### Finding the strain along [100] under uniaxial stress that gives PdPtSiGe (Pm) a specified volume per atom

At which strain along [100] under uniaxial stress does the volume per atom of PdPtSiGe (Pm) come to 15.72 Å³, within 0.01 Å³? Calculations with r2SCAN, carried out in VASP, are used to answer this. Runs are possible at 0, +0.8, +1.6 and +2.4 %, and at no intermediate or other setting.

The initial calculation at +0.8 % yields 15.69 Å³. It is known that stretching a crystal usually gives it more volume. As the value so far is too low, the next setting lies on the side this indicates, and the run at +2.4 % gives 15.76 Å³. The straight line through the two most recent results meets the target at roughly +1.49 %. At +1.6 %, the nearest setting available, the result is 15.72 Å³. This lies within the tolerance of the target value, and no further runs are needed.